The question was which share of Se replaced by S gave GeSnTeSe (R3m) a mean nearest-neighbour distance of 2.805 Å, within 0.003 Å. It was answered with calculations using PBEsol in the unnamed code. Only the settings 0, 33.3, 66.7 and 100 % were available for the runs.

At 66.7 %, the first run gave 2.795 Å. The value was below the target. Since one run gave no direction, a second run followed at 100 %, giving 2.787 Å. From the last two runs, a linear estimate placed the target near 25 %. The nearest available setting, 33.3 %, gave 2.805 Å. The tolerance was met at this point, and the search ended.